At which strain along [0001] under uniaxial stress does the mean nearest-neighbour distance of AlGaAsN (R3m) reach 2.1160 Å, within 0.0005 Å? Calculations with PBE in VASP 6.6.1 answer this. Each candidate setting must come from this list: -1, -0.5, 0, +0.5 and +1 %.

We start at 0 % and obtain 2.1103 Å. The value so far is too low. Since stretching a crystal usually moves its atoms apart, the next run moves to +0.5 %, which gives 2.1131 Å. Drawing a straight line through the two latest points puts the target near +1.02 %. At +1 %, the nearest setting we can use, the value is 2.1159 Å. The value falls inside the tolerance around the target, which ends the search after three runs.

Here are all the runs, in the order they were made.

| strain (%) | mean nearest-neighbour distance (Å) |
|---|---|
| 0 | 2.1103 |
| 0.5 | 2.1131 |
| 1 | 2.1159 |